This search looks for the strain along [111] under uniaxial stress that brings the mean nearest-neighbour distance of Si7Ge (P-43m) to 2.360 Å within 0.001 Å, using LAMMPS with Tersoff. You can choose from -2, -1, 0, +1 and +2 %. Other settings cannot be run.

At +2 %, the first calculation comes out at 2.364 Å. So far the value is too high, and stretching a crystal usually moves its atoms apart. That points to 0 % as the next setting, and it gives 2.359 Å. That is close enough to 2.360 Å, and the search ends after two runs.